This run series determines the pressure at which the basal-plane product of resistivity and mean free path of Os (hcp) reaches 6.503 ×10⁻¹⁶ Ω m², within 0.004 ×10⁻¹⁶ Ω m². Each run is an r2SCAN calculation in the unnamed code. Calculations are restricted to the settings 0, 1.5, 3, 4.5 and 6 GPa.

At 4.5 GPa, the first run gives 6.459 ×10⁻¹⁶ Ω m². The first value falls short of the target. To find the direction, a second run is made at 6 GPa. Its result is 6.438 ×10⁻¹⁶ Ω m². The last two results define a straight line. This line meets the target at about 1.4 GPa. The next run uses the nearest setting, 1.5 GPa, and gives 6.500 ×10⁻¹⁶ Ω m². This value lies within the tolerance. The search is complete after three runs.